Among 12 crystals of three elements, we search for one with a minimum direct gap of 1.628 eV within 0.100 eV, calculating each candidate separately with LDA in GPAW 26.7.0. Before these calculations, the structures were relaxed with a different method, r2SCAN. The mean atomic mass is already known for each candidate and is listed in the table below.

| candidate | structure | mean atomic mass (u) |
|---|---|---|
| SiGeO4 | P6_3mc | 27.5 |
| GaAl3N4 | Cm | 25.8 |
| LuVO4 | I4_1/amd | 48.3 |
| NaNbO3 | P4/mbm | 32.8 |
| Sn2SO5 | C2/m | 43.7 |
| Pb2SeS | P4/mmm | 131.4 |
| Ga3AlAs4 | P3m1 | 67.0 |
| BaMg2As2 | P-3m1 | 67.2 |
| Al2Sn2O7 | C2/m | 36.7 |
| Zn3CdTe4 | Pmm2 | 102.4 |
| GaCuO2 | R-3m | 41.3 |
| GaB5As6 | Pmm2 | 47.8 |

Among crystals of three elements, a higher mean atomic mass has mostly come with a smaller minimum direct gap in earlier results. The search used this to decide which candidate to try. The first candidate is NaNbO3, and its minimum direct gap comes out as 1.965 eV. Since the value is too high, the next candidate is GaCuO2, with a higher mean atomic mass of 41.3 u. Its result is 1.683 eV. This crystal meets the target within the tolerance, which ended the search after two runs.